We look for a crystal among 14 crystals that contain antimony with a longitudinal speed of sound of 2.95 km/s. A result within 0.05 km/s counts. Each candidate is calculated on its own with PET-MAD-S 1.6 in UPET.

We already know the mean atomic mass for all candidates. The table shows these values.

\begin{tabular}{lr}
\hline
candidate & mean atomic mass (u) \\
\hline
AlIn5SbAs3P2 (Cm) & 84 \\
Al2GaIn2Sb5 (R3m) & 96 \\
ZnGeSbP (Pmm2) & 73 \\
Ba2SrPt3Sb3 (R32) & 146 \\
Cd2Si2Sb3P (C2) & 85 \\
Al2CdSnSb4 (Cm) & 97 \\
Ga2In2SbP3 (R3m) & 73 \\
GaIn4Sb3P2 (Cm) & 96 \\
TaNb5Sb6 (Cm) & 115 \\
K2Ge2SbP (P3m1) & 63 \\
Ga3InSb4 (Pm) & 101 \\
Ga4CdSb4Se (R3m) & 96 \\
InAuSb2 (R3m) & 139 \\
Pd4Sb4TeSe3 (R3) & 106 \\
\hline
\end{tabular}

The choice was guided by earlier results for crystals that contain antimony. In that group, those with a higher mean atomic mass mostly have a lower longitudinal speed of sound.

Our first candidate is AlIn5SbAs3P2, with a calculated longitudinal speed of sound of 4.31 km/s. This is too high. So we pick a crystal with a higher mean atomic mass: InAuSb2, with 139 u. It gives 2.92 km/s. This is within the tolerance. So this crystal is the one, found after two runs.